Among 9 crystals that contain nitrogen, one with a minimum direct gap of 1.824 eV within 0.060 eV is sought. PBE+D2 calculations in Quantum ESPRESSO 7.5, one candidate at a time. Crystal structures relaxed with PBE+D3(BJ) before these calculations. Candidates and their known mean atomic mass:

| candidate | structure | mean atomic mass (u) |
|---|---|---|
| AlB3N4 | P-6m2 | 14.4 |
| ZrIN | Pmmn | 77.4 |
| MoGeN2F4 | Amm2 | 34.1 |
| ZrNCl | Pmmn | 46.9 |
| GaAlN2 | P-6m2 | 31.2 |
| ZrTiI2N2 | Pmm2 | 70.2 |
| ZrBrN | Pmmn | 61.7 |
| AlBPN | P-6m2 | 20.7 |
| ZrNCl | R-3m | 46.9 |

Among crystals that contain nitrogen, those with a higher mean atomic mass have mostly had a smaller minimum direct gap in earlier results, which guides the search.

The first candidate, AlB3N4, gives 2.412 eV. Above the target, so a higher mean atomic mass is tried next. MoGeN2F4, at 34.1 u, gives 2.699 eV. The result for MoGeN2F4 runs against the rule of thumb, showing that more than mean atomic mass matters. The search continues. Since the value is too high, we pick ZrBrN, whose mean atomic mass is higher at 61.7 u. The calculation gives 1.811 eV. Match found after three runs: this crystal meets 1.824 eV within tolerance.